Goal of this search: a density of 6.908 g/cm³ for Y2HfGeO7 (Cm), with a tolerance of 0.020 g/cm³. The setting varied is pressure. Calculations use r2SCAN+rVV10 in the unnamed plane-wave code. The choice of settings is fixed. Calculations can be done at 0, 2.5, 5, 7.5 and 10 GPa, and at no other values.

At 0 GPa, the first run gives 6.668 g/cm³.

We know that pressure raises the density. The current value is too low. This points to 2.5 GPa as the next setting. The result is 6.793 g/cm³.

Draw a straight line through the last two results. It hits the target at about 4.8 GPa. We run the nearest setting, 5 GPa, and get 6.912 g/cm³.

The result matches 6.908 g/cm³ within the tolerance. We stop here.